Here are 10 crystals that contain germanium. We want one whose elastic constant C12 comes to 30 GPa, within 7 GPa. Candidates are calculated one after another with MACE-MPA-0 in MACE. For each candidate, the volume per atom comes from earlier calculations. They are listed below.

| candidate | volume per atom (Å³) |
|---|---|
| Pt4SiGe (P-6m2) | 15.30 |
| Co7SiGe (P3m1) | 11.14 |
| TaPtGe (P4/nmm) | 17.15 |
| Mg4HfGeO8 (P3m1) | 11.94 |
| RbAlGeO4 (P6_3) | 16.72 |
| CdGeO3 (R-3c) | 10.76 |
| ZrTiGe (P-62m) | 17.99 |
| Cr2AlGe (P6_3/mmc) | 13.75 |
| Ge3Sn5 (P-43m) | 30.43 |
| GeCO4 (P4/nbm) | 8.16 |

The choice of candidates draws on a trend seen in crystals that contain germanium. There, a larger volume per atom mostly goes with a lower elastic constant C12.

1. Starting with Pt4SiGe, we get 317 GPa.
2. The result is too high. The next pick is ZrTiGe, with a larger volume per atom of 17.99 Å³. It returns 97 GPa.
3. That is too high, so the next candidate should have a larger volume per atom. The choice is Ge3Sn5, whose volume per atom is 30.43 Å³. It gives 35 GPa.

That makes this crystal the answer. It took three runs to find it.